**A crystal with the wanted density among crystals that contain nitrogen**

The task is to find, among 10 crystals that contain nitrogen, one with a density of 3.31 g/cm³ within 0.20 g/cm³. The density is calculated with SevenNet-0 in SevenNet, candidate by candidate.

The mean atomic mass is available for all candidates:

```
candidate   structure  mean atomic mass (u)
YScN2            C2/m                 40.47
MgSnN2          P-6m2                 42.76
GdN         rock salt                 85.63
YSc2In2N5         R3m                 47.85
HfWN             P3m1                125.45
SrCaNF            R3m                 40.18
YSc4N5           I4/m                 33.88
Ti4WN5           Immm                 44.53
Sc2Al3BN6          Cm                 22.14
YZr3HfAlN2       P3m1                 74.51
```

The choice is guided by earlier results for crystals that contain nitrogen: there, a higher mean atomic mass mostly means a higher density.

1. Starting with YScN2, we obtain a density of 5.09 g/cm³.
2. Above target. The next candidate, Sc2Al3BN6, has a lower mean atomic mass of 22.14 u and gives 3.41 g/cm³.

That matches the target of 3.31 g/cm³, so this crystal is the one sought. The search ends after two runs.